**Searching crystals of the Cu3Au type for a wanted Fermi velocity**

We search 10 crystals of the Cu3Au type for one whose Fermi velocity equals 2.8 ×10⁵ m/s within 0.2 ×10⁵ m/s. Each candidate in turn gets a calculation with LDA in FLEUR MaX-R8.1. Before these calculations, the crystal structures were relaxed with r2SCAN. We start from the mean atomic mass of each candidate, which the table gives:

```
candidate  mean atomic mass (u)
Pt3Rh                     172.0
MgGa3                      58.4
V3Ag                       65.2
Ni3Si                      51.0
V3Cu                       54.1
HfPd3                     124.4
Au3Pt                     196.5
AlPt3                     153.1
Pd3Pt                     128.6
HfIr3                     188.8
```

The choice follows a trend from earlier results for crystals of the Cu3Au type: those with a higher mean atomic mass mostly have a higher Fermi velocity.

The search starts with HfIr3, whose Fermi velocity comes out as 5.0 ×10⁵ m/s. Since the value is too high, we choose Pt3Rh, with a lower mean atomic mass of 172.0 u. The calculation gives 3.5 ×10⁵ m/s. A linear estimate gives a mean atomic mass of about 164.2 u. AlPt3 comes nearest among the remaining candidates, with 153.1 u, and its result is 3.8 ×10⁵ m/s. The value for AlPt3 moves the wrong way. Clearly the mean atomic mass is not all that counts. A lower mean atomic mass should bring the value down, so we try Pd3Pt (128.6 u) and find 2.8 ×10⁵ m/s. So the search ends here, with the crystal it looks for.